# Tuning the density of states near the Fermi level of NbW2 (Fmmm) through the thickness of a film with (010) faces

For NbW2 (Fmmm), we search for the thickness of a film with (010) faces that gives a density of states near the Fermi level of 1.04 states/eV per atom, within 0.02 states/eV per atom, using PBE as implemented in Quantum ESPRESSO. We compute this quantity only at 4.6, 6.8, 9.1 and 11.4 Å.

A first calculation at 9.1 Å gives 0.75 states/eV per atom. A second run at 6.8 Å gives 1.04 states/eV per atom. It is needed because the first value is too low and one run does not show which way to move. This result lies within the tolerance, and the search ends.